The shear strain between [0001] and [1-100] required for the lattice thermal conductivity at 300 K of AlN (wurtzite) to reach 312.3 W/(m K), within a tolerance of 0.4 W/(m K), is located by a series of PET-OMat-S+D3(BJ) runs in UPET 0.3.1. Calculations were restricted to 0, +0.75, +1.5 and +2.25 %.

A value of 322.2 W/(m K) results from the initial calculation at 0 %.

The value from the first run at an extreme setting was found to be too high, which left settings on one side only. +0.75 % was taken next and gave 312.4 W/(m K). This result is within the tolerance, so the search was concluded.